This search looks for the biaxial strain in the plane normal to [001] that gives SiO2 (rutile) a volume per atom of 7.67 Å³, within 0.02 Å³. All runs use LDA in the unnamed code. The available settings are 0, +0.6, +1.2, +1.8, +2.4 and +3 %, and no others can be run.

The first result, at +1.2 %, is 7.80 Å³. So far the result is too high. The physics helps here: stretching a crystal usually gives it more volume. Following that, we go to +0.6 %, which gives 7.73 Å³.

Drawing a straight line through the last two results puts the target near +0.09 %. We run the closest setting, 0 %, and get 7.66 Å³. The target of 7.67 Å³ is met within the tolerance, and the search ends here.